The question here is which of 8 films that contain titanium has an ionisation energy of 6.808 eV, within 0.050 eV. The ionisation energy was calculated with PBE in GPAW 26.7.0, for one candidate at a time. Before these calculations, the structures were relaxed with a different method, PBEsol.

Earlier calculations give the band gap of every candidate. These values are collected in the table below.

```
candidate,crystal structure,film,band gap (eV)
CsRbTiF6(11-20),P3m1,12.1 Å,4.552
TiGe2O6(001),C2,5.8 Å,2.516
Cs2TiBr3Cl3(11-20),R3m,14.8 Å,1.728
MgTiIn2N4(11-20),P-6m2,7.0 Å,0.807
HfTiO4(100),I-4m2,7.8 Å,3.076
Hf3TiO8(010),Immm,10.1 Å,2.230
TiSnS4(110),Imma,12.5 Å,0.468
ZrTiO4(100),I-4m2,7.8 Å,2.907
```

For films that contain titanium, earlier results indicate that the ionisation energy is mostly higher where the band gap is larger. The choice of candidates follows this trend. For the first candidate, CsRbTiF6(11-20), the calculation yields an ionisation energy of 7.755 eV. The value lies above the target. A crystal with a smaller band gap is therefore next: HfTiO4(100), whose band gap is 3.076 eV. It gives 6.810 eV. This crystal is the one we were looking for, and the search ends here.